## Screening crystals of space group I-4 for a target effective electron mass

Which of 10 crystals of space group I-4 has an effective electron mass of 0.61 mₑ, within 0.02 mₑ? Calculations in VASP 6.6.1 with r2SCAN answer this, one candidate after another.

The following table lists the minimum direct gap of the candidates. Each value is taken from earlier calculations.

```
candidate   minimum direct gap (eV)
InCu2BSe4                       1.0
AgSiBO4                         3.4
Li2HgI4                         2.5
Cu2ZnSnS4                       0.5
AgGeBO4                         2.6
Zn2GaPN4                        3.4
ZnAg2SiTe4                      1.1
GeCO4                           5.9
AgSnBO4                         1.5
Na2AlBSe4                       3.4
```

Within crystals of space group I-4, crystals with a larger minimum direct gap mostly show a larger effective electron mass. This comes from earlier results. It guides which candidate we try.

Li2HgI4 is the first candidate. It gives an effective electron mass of 0.50 mₑ.

This is below the target. A larger minimum direct gap should help. AgSiBO4 has a minimum direct gap of 3.4 eV, and its result is 0.50 mₑ.

The result is too low. The search moves to a larger minimum direct gap. The next candidate is GeCO4, at 5.9 eV. It yields 0.61 mₑ.

The value meets the target of 0.61 mₑ. The search ends with this crystal.